Among 11 crystals that contain cobalt, a crystal is sought whose mean nearest-neighbour distance is 2.01 Å, to within 0.03 Å. For this purpose the mean nearest-neighbour distance is calculated candidate by candidate with SevenNet-0 using SevenNet 0.13.0.

The mean atomic mass of each candidate is already known and is listed in the table below.

```json
[
  {"candidate": "MnFeCo4Ni2", "structure": "P3m1", "mean atomic mass (u)": 57.99},
  {"candidate": "CoNi2Rh3", "structure": "R32", "mean atomic mass (u)": 80.84},
  {"candidate": "AlCoAgRu", "structure": "F-43m", "mean atomic mass (u)": 73.71},
  {"candidate": "Li4CoF7", "structure": "F-43m", "mean atomic mass (u)": 18.31},
  {"candidate": "CoNiPt", "structure": "P4/nmm", "mean atomic mass (u)": 104.24},
  {"candidate": "Co2Ni2RuSi10", "structure": "I4mm", "mean atomic mass (u)": 41.14},
  {"candidate": "Al3CoRh2", "structure": "P-3m1", "mean atomic mass (u)": 57.62},
  {"candidate": "Fe2CoPt3Rh2", "structure": "Pmm2", "mean atomic mass (u)": 120.21},
  {"candidate": "LiCo6P4", "structure": "P-6m2", "mean atomic mass (u)": 44.04},
  {"candidate": "TiAl2CoNi2", "structure": "P3m1", "mean atomic mass (u)": 46.36},
  {"candidate": "Fe2CoO4", "structure": "spinel", "mean atomic mass (u)": 33.52}
]
```

In earlier results for crystals that contain cobalt, the mean nearest-neighbour distance mostly rises with the mean atomic mass, a higher mean atomic mass going with a larger mean nearest-neighbour distance. This trend guides the selection.

For the first candidate, Co2Ni2RuSi10, the calculation gives 2.34 Å. A crystal with a lower mean atomic mass is needed because the last value is too high. The choice falls on Li4CoF7 (mean atomic mass 18.31 u), which gives 1.87 Å. A linear estimate from the last two results puts the target at a mean atomic mass of about 25.11 u. The closest remaining candidate is Fe2CoO4 (33.52 u), for which 2.02 Å is obtained. The result lies within the tolerance of the target, so this is the crystal that was looked for, and the search is concluded after three runs.